Crystals of space group R3m that contain phosphorus with a desired minimum direct gap

This search identifies, among 12 crystals of space group R3m that contain phosphorus, a crystal whose minimum direct gap equals 1.817 eV within 0.050 eV, calculating one candidate at a time (LDA, Quantum ESPRESSO 7.5). Structures were relaxed beforehand with PBEsol. For guidance, the mean atomic mass of each candidate is listed:

| candidate | mean atomic mass (u) |
|---|---|
| Al4GaP5 | 33.3 |
| Ga3In2P5 | 59.4 |
| Ga5As3P2 | 63.5 |
| Al5As3P2 | 42.2 |
| AlIn3P4 | 61.9 |
| Ga4In3P7 | 60.0 |
| AlGa2In2P5 | 55.1 |
| GaAlP2 | 39.7 |
| Al4SbAs2P | 51.3 |
| Al2AsP | 40.0 |
| AlBPN | 20.7 |
| Al8As5P3 | 42.7 |

Earlier results show that crystals of space group R3m that contain phosphorus with a higher mean atomic mass mostly have a smaller minimum direct gap. The selection follows this trend.

We start with Ga3In2P5, whose minimum direct gap comes out as 0.658 eV. The result falls short of the target. Next is Al4GaP5, with a lower mean atomic mass of 33.3 u, which yields 1.994 eV. A straight line through the last two results puts the target at a mean atomic mass of about 36.8 u. Of the remaining candidates, GaAlP2 (39.7 u) comes nearest and gives 1.819 eV. With this result, the crystal matching 1.817 eV is found.